We search 11 crystals of space group Cm for one with a density of states near the Fermi level of 0.382 states/eV per atom, within 0.020 states/eV per atom, and calculate each candidate in turn with WC in GPAW. All structures come from a prior relaxation with r2SCAN. For each candidate we already know the mean atomic mass, as listed below.

\begin{tabular}{lr}
\hline
candidate & mean atomic mass (u) \\
\hline
WMoBiP3 & 97 \\
SiPb2C & 114 \\
TiW2Si3 & 83 \\
GeSn3Pb4 & 157 \\
ZrCu & 77 \\
SiGe2C & 46 \\
WMoAsP3 & 75 \\
Si3Sn2C3 & 45 \\
WMo2Si5Ge & 65 \\
Co3SiSn3 & 80 \\
TaW2Si3 & 105 \\
\hline
\end{tabular}

Earlier results for crystals of space group Cm show that those with a higher mean atomic mass mostly have a higher density of states near the Fermi level. We use this to guide the choice. Our first calculation, for WMoBiP3, yields 0.203 states/eV per atom. This is too low, so we move to a crystal with a higher mean atomic mass: SiPb2C, with 114 u. It gives 0.376 states/eV per atom. The search therefore ends with this crystal as the one we are looking for.